At which biaxial strain in the (100) plane does Al2SiO5 (Pnma) attain a density of 3.100 g/cm³, within 0.009 g/cm³? SevenNet-0 calculations in SevenNet 0.13.0 address this. Runs are available at -3, -1.5, 0, +1.5 and +3 % and at no intermediate values.

We start at 0 % and obtain 3.139 g/cm³.

Physical reasoning sets the next step: stretching a crystal usually lowers its density. As the value is too high, the search continues at +3 % and obtains 3.054 g/cm³.

Linear estimation from the last two points suggests about +1.4 %, so +1.5 % is run next, yielding 3.096 g/cm³.

This lies within the tolerance of the target, so the search ends after three runs.